### Search over biaxial strain in the (111) plane for the wanted electronic permittivity of CsH (CsCl type)

The question for CsH (CsCl type) is at which biaxial strain in the (111) plane its electronic permittivity reaches 3.897, within 0.006. We are answering it with PBEsol calculations in VASP. For now, the set of settings we can run is limited to 0, +1, +2 and +3 %.

Starting from +1 %, we get 3.911. Since the value is too high and one run can't show the direction, we checked +3 % as well, which gives 3.845. Between +1 % and +3 % the value crosses the target, so +2 % was next. It gives 3.879. This search finds no suitable setting. The results for +1 % and +2 %, which are neighbours, enclose 3.897 without either falling inside the tolerance. +1 % gets closest, with 3.911, and a linear interpolation suggests about +1.4 % would be needed.